Question: which of the 13 crystals that contain hafnium has a refractive index of 2.195, within 0.030? I calculate the refractive index with PBEsol in Quantum ESPRESSO 7.5, one candidate at a time.

Earlier calculations give the following band gap for the candidates:

```
candidate     structure  band gap (eV)
ZrHfO4             Pmmn           4.20
Ba2ZrHfO6         Fm-3m           3.37
SrHfO3           I4/mcm           4.19
Ba2HfTiO6         Fm-3m           2.47
HfO2           I4_1/amd           4.51
HfSi5N8           F-43m           3.14
SrHfO3             P4mm           3.80
ZrHfO4             Pban           4.28
HfPdGe     half-Heusler           0.58
ZrHfO4             Cmmm           3.66
HfSi2O6              C2           5.09
HfGe2N4           I-42d           2.68
HfGe3O8            Cmmm           1.85
```

In earlier results for crystals that contain hafnium, band gaps and refractive indices mostly move in opposite directions, a larger band gap with a lower refractive index. That guides which candidate I try.

1. I begin with Ba2HfTiO6 and get 2.345.
2. Above target, so I go to HfGe2N4, with a larger band gap of 2.68 eV, and get 2.679.
3. HfGe2N4 does not follow the guide: its result is further off. So band gap is not the only thing that matters, and I continue. Since the value is too high, I pick ZrHfO4 (Cmmm), whose band gap is larger at 3.66 eV. Result: 2.207.

That is the one. I stop here.